### Sifting through crystals that contain titanium in pursuit of a given density

We look for a crystal with a density of 9.7 g/cm³, within 0.2 g/cm³, among 12 crystals that contain titanium, calculating one candidate after another with LDA in Quantum ESPRESSO.

The candidates and their known values of mean atomic mass are these:

| candidate | mean atomic mass (u) |
|---|---|
| TiRuO3 (R3c) | 39 |
| TiSi2 (fluorite) | 35 |
| Sr3Ti2SnO9 (P-3m1) | 41 |
| TiAs (rock salt) | 61 |
| BaTiS3 (Amm2) | 56 |
| Li8TiO6 (P6_3cm) | 13 |
| ZrTiSi2 (P-6m2) | 49 |
| ZrTiO4 (Pmmn) | 34 |
| HfTiPb2O6 (Fm-3m) | 74 |
| ZrTi2N3 (P-3m1) | 38 |
| ZrTiPb2O6 (P4/mmm) | 65 |
| TiNi (Cmcm) | 53 |

The choice is guided by what earlier results show for crystals that contain titanium: those with a higher mean atomic mass mostly also have a higher density.

The search opens with ZrTiO4, and the result is 5.6 g/cm³. To bring the value up, the next choice has a higher mean atomic mass: HfTiPb2O6, at 74 u, giving 9.7 g/cm³. This crystal is the one the search set out to find.